It was to be found which of 14 crystals that contain hafnium reaches an effective hole mass of 0.948 mₑ, within 0.030 mₑ. For this, the candidates were calculated one at a time with rev-vdW-DF2, using CP2K 2026.2. All structures used here had first been relaxed with PBE+D3(BJ). Earlier calculations have already provided the band gap of every candidate. These values are listed here:

```
candidate	band gap (eV)
HfSn3SeS7 (P3m1)	0.6
ZrHfN2Cl2 (C2/m)	1.9
ZrHf2Se4S2 (Cm)	0.4
ZrHf2Se2S4 (C2/m)	0.6
ZrHfSeS3 (Pm)	0.6
Hf3Se5S (Cm)	0.5
ZrHfSn2S8 (Pm)	0.8
HfSe2 (CdI2 type)	0.3
ZrHfSi2O8 (Amm2)	2.8
Hf5Se4S6 (Cm)	0.6
ZrHfSn2Se2S6 (P3m1)	0.4
Hf2TiS6 (C2/m)	0.3
ZrHfSnS6 (P3m1)	0.8
Zr3Hf4TiS16 (P-3m1)	0.4
```

In the search, use was made of earlier results for crystals that contain hafnium, which show that a larger effective hole mass is mostly found together with a larger band gap. For Hf2TiS6, the first candidate, the effective hole mass came out as 0.570 mₑ. Too low, so the search moved to a larger band gap, choosing ZrHfSn2S8 at 0.8 eV. It gave 0.559 mₑ. The rule of thumb did not hold for ZrHfSn2S8: its result lies further from the target. So more than the band gap counts, and further candidates were calculated. To bring the result up, ZrHfN2Cl2 was taken next, as its band gap of 1.9 eV is larger. It gave 0.953 mₑ. This lies within the tolerance, and the search was stopped after three runs, with this crystal as the result.